Calculations with r2SCAN, run in VASP, are used to find the biaxial strain in the (100) plane that brings the in-plane stress of LiSc2Ga2 (P4/mbm) to -1.40 GPa, allowing 0.30 GPa either way. Any answer has to come from a short list, since runs are available at -2.4, -1.2, +1.2 and +2.4 % and nowhere in between.

At -2.4 %, the starting point, the result is -3.18 GPa.

So far the value is too low. Since more stretching needs more tensile stress, the next setting to try is -1.2 %, which gives -1.53 GPa.

This falls within the tolerance of the target, and the search ends after two runs.